### Steering the band gap of LiScS2 (P-6m2) with the thickness of a film with (11-20) faces

At what thickness of a film with (11-20) faces does the band gap of LiScS2 (P-6m2) reach 2.00 eV, within 0.04 eV? Calculations with PBEsol in Quantum ESPRESSO answer the question. The calculations could be run only at 4.3, 8.7, 13 and 17.4 Å.

At 13 Å, the first calculation yields 1.36 eV. This falls short of the target. With only one run, the right direction is unknown. A second run at 8.7 Å gives 1.54 eV.

The step helped, but it fell short. We go further, to 4.3 Å. There the value is 1.99 eV. That does it. The run at 4.3 Å gives 1.99 eV, and the target is reached after three runs.